Among 13 films that contain zinc, one is sought whose surface energy equals 0.501 J/m² to within 0.050 J/m². Candidates are calculated in turn with MACE-MPA-0+D3(BJ), using MACE 0.3.16. Listed below is the mean nearest-neighbour distance of each candidate, as found in earlier calculations.

```
candidate        crystal structure    film  mean nearest-neighbour distance (Å)
Zn4CdSe5(100)                I-4m2   8.2 Å                               2.4442
InGaZnO4(11-20)                R3m   8.4 Å                               1.9675
MgZnO2(110)                 P4/mmm   6.4 Å                               2.1246
ZnGeN2(11-20)                  R3m   4.8 Å                               1.8385
Mg5ZnO6(010)                  Cmmm   6.3 Å                               2.1068
ZnTe(110)              zinc blende  17.5 Å                               2.6257
Mg4ZnO5(110)                I4/mmm   6.3 Å                               2.1048
ZnO(110)               zinc blende  11.3 Å                               1.9561
MgZnSeS(11-20)                P3m1   8.1 Å                               2.3699
ZnSiN2(11-20)                 P3m1   6.1 Å                               1.7585
ZnHg4Te5(100)                I-4m2   9.3 Å                               2.7435
MgZn3O4(010)                    Cm   8.1 Å                               1.9426
Mg3ZnO4(010)                  C2/m   7.6 Å                               2.0483
```

For films that contain zinc, previous results indicate that the surface energy is mostly lower where the mean nearest-neighbour distance is larger. The choice of the next candidate is based on this trend.

The search begins with Mg3ZnO4(010). Its surface energy is calculated to be 2.376 J/m². A larger mean nearest-neighbour distance is called for, as the last value was too high. For ZnHg4Te5(100), with a mean nearest-neighbour distance of 2.7435 Å, the calculation gives 0.277 J/m². A straight line through the last two results places the target at a mean nearest-neighbour distance of about 2.6693 Å. Of the remaining candidates, ZnTe(110) comes nearest (2.6257 Å), and it gives 0.408 J/m². On a linear estimate from the two most recent results, the target corresponds to a mean nearest-neighbour distance near 2.5421 Å. The closest remaining candidate is Zn4CdSe5(100), at 2.4442 Å. Its result is 0.523 J/m². The search thus ends with this crystal, whose value matches the target of 0.501 J/m² within the tolerance.